# Adjusting share of La replaced by Y to reach a target lattice parameter a for La2TaNbO8 (C2)

We sought the share of La replaced by Y at which the lattice parameter a of La2TaNbO8 (C2) reaches 7.09 Å, within 0.01 Å, using PBEsol calculations in Quantum ESPRESSO. Runs are available at 0, 25, 50, 75 and 100 % and at no other settings.

Starting at 100 %, we obtain 6.96 Å. Since the first run was made at an extreme setting and the value obtained was too low, the remaining settings all lie on one side. Of these, 75 % is the next, and it gives 7.03 Å. A straight line through the last two runs reaches the target at about 54 %. The nearest available setting is 50 %, which gives 7.09 Å. As this falls within the tolerance, the search stops, having taken three runs in total.